# Searching crystals that contain indium for a chosen elastic constant C13

Among 10 crystals that contain indium, find one with an elastic constant C13 of 128.2 GPa to within 2.0 GPa. Each candidate needs its own PBEsol calculation in GPAW 26.7.0. We start from known values. Earlier calculations give the mean nearest-neighbour distance listed here for each candidate.

```
candidate,structure,mean nearest-neighbour distance (Å)
InPO4,I4_1/amd,1.6684
InCuSn2P4,I-4,2.3722
AlInP2,P-4m2,2.4205
CuInS2,P-4m2,2.3386
In3Br2Cl,P-6m2,3.1790
Rb2LiInCl6,P4/mmm,2.6549
LuGaIn2,P4/mmm,3.0812
AlIn2As3,P3m1,2.5399
In4SbP3,I-42m,2.5756
GaIn2Sb3,P3m1,2.7285
```

For crystals that contain indium, earlier results link mean nearest-neighbour distance and elastic constant C13. Where the mean nearest-neighbour distance is larger, the elastic constant C13 is mostly lower. That steers the search.

Start with GaIn2Sb3. The calculated elastic constant C13 is 26.6 GPa. This is below the target. Next comes InPO4, whose mean nearest-neighbour distance is smaller: 1.6684 Å. It gives 127.9 GPa. So this crystal is the one sought. We stop here.